I look for the biaxial strain in the (001) plane at which the band gap of Ba2TiSnO6 (P4mm) comes to 2.29 eV, within 0.01 eV, using PBE in VASP 6.6.1. Runs were possible only at -1, -0.5, 0, +0.5 and +1 %, so the answer is limited to these settings.

My first run is at 0 % and yields 2.24 eV. The value is too low. With only one run the direction is unknown, so I try -0.5 % next, which gives 2.30 eV. This falls within the tolerance, so I ended the search.